Among 15 crystals that contain tantalum, the one with a density of states near the Fermi level of 0.20 states/eV per atom, within 0.03 states/eV per atom, was sought. The density of states near the Fermi level was calculated for one candidate at a time at the r2SCAN level with GPAW.

The following table gives the known mean atomic mass for each candidate.

```
candidate    structure  mean atomic mass (u)
TaAlCo6          P-6m2                 70.19
ZrTaSiGe          Pmmm                 93.22
TaNb3P4           C2/m                 72.95
TaSi2           I4/mmm                 79.04
TiTaSiC            R3m                 67.23
Ta2Ru3MoSi3       Amm2                 93.92
ZrTaWSi6            P2                 69.39
Ti2TaNbN4         Cmmm                 53.20
Zr2TaWN2          P4mm                 95.88
TaSi4C5           Imm2                 35.33
Ta3Ge5          P4/mmm                113.25
TaNb2CN2          Imm2                 67.80
TaNbP2            Pmmn                 83.95
TaNbCo3Ru3       P-4m2                 94.23
TaReWP3             Cm                107.32
```

Candidates were selected with the help of earlier results for crystals that contain tantalum, which show that a higher mean atomic mass mostly coincides with a higher density of states near the Fermi level.

Initially, TaAlCo6 was calculated, and its density of states near the Fermi level was found to be 1.06 states/eV per atom.

A crystal with a lower mean atomic mass was required, since the result was too high. For TaSi4C5, with 35.33 u, the calculation yielded 0.18 states/eV per atom.

Agreement within the tolerance was thereby obtained, and the search among the crystals was ended after two runs.